Using PBE in VASP, we calculate the lattice parameter a of 13 crystals with the zinc-blende structure one after the other until one reaches 6.30 Å within 0.06 Å.

For every candidate the mean atomic mass is already known. The table gives it.

| candidate | mean atomic mass (u) |
|---|---|
| AlP | 29.0 |
| InF | 66.9 |
| GaP | 50.3 |
| TaSn | 149.8 |
| CoSn | 88.8 |
| InP | 72.9 |
| SiSb | 74.9 |
| PbO | 111.6 |
| BP | 20.9 |
| LiBe | 8.0 |
| TiSi | 38.0 |
| HfN | 96.2 |
| CsAg | 120.4 |

Within crystals with the zinc-blende structure, a crystal with a higher mean atomic mass mostly also has a larger lattice parameter a, according to earlier results. The choice of the next candidate rests on this.

The search starts with InP. Its lattice parameter a is 5.96 Å. The value lies below the target. We therefore choose HfN, with a higher mean atomic mass of 96.2 u, and obtain 4.91 Å. Contrary to the rule of thumb, HfN takes us further from the target. The mean atomic mass alone does not decide the outcome, and the search goes on. Since the result falls short of the target, the next candidate has a higher mean atomic mass. We take TaSn (149.8 u) and find 6.31 Å. The result meets the target of 6.30 Å, so this crystal is the one sought.